Finding the share of Cl replaced by Br that gives LiCl (rock salt) a chosen density

We ask at which share of Cl replaced by Br the density of LiCl (rock salt) reaches 2.42 g/cm³, within 0.07 g/cm³, and answer with PBE calculations in ABINIT. The answer has to come from a fixed set of settings, because runs are possible only at 0, 25, 50, 75 and 100 %.

The first run, at 50 %, gives 2.81 g/cm³. The value lies above the target. A single run gives no direction, so we add a second run at 100 %, which gives 3.44 g/cm³. A straight line through the last two runs reaches the target at about 19 %. The nearest available setting is 25 %, which gives 2.44 g/cm³. This is within the tolerance, so the search stops here.